**Volume per atom as a selection criterion within crystals that contain potassium**

This section describes a search among 12 crystals that contain potassium for a volume per atom of 46.09 Å³, within a tolerance of 1.00 Å³. Each candidate was calculated in turn with PBE as implemented in VASP 6.6.1. The table below lists the mean atomic mass of each candidate, which is already known.

| candidate | structure | mean atomic mass (u) |
|---|---|---|
| KAg | WC type | 73 |
| KZnBe3 | cubic perovskite | 26 |
| KLiBr2 | R-3m | 51 |
| KTiNi4 | P4/mmm | 54 |
| KI3 | P6_3/mmc | 105 |
| KAlH5 | Immm | 10 |
| KPrI4 | P-6m2 | 115 |
| KZnF3 | cubic perovskite | 32 |
| KSbF3 | cubic perovskite | 44 |
| KI | P-3m1 | 83 |
| KF | WC type | 29 |
| KZrF4 | Cmmm | 34 |

The choice is guided by earlier results for crystals that contain potassium: those with a higher mean atomic mass mostly also have a larger volume per atom.

The search begins with KF. Its volume per atom is 19.84 Å³.

Too low a value calls for a higher mean atomic mass. The next candidate is KAg, at 73 u, and it gives 42.90 Å³.

Fitting a straight line to the last two results gives a mean atomic mass of about 79 u for the target. The next candidate is KI (83 u), the nearest one remaining, which gives 46.74 Å³.

The search is complete: this is the crystal being looked for.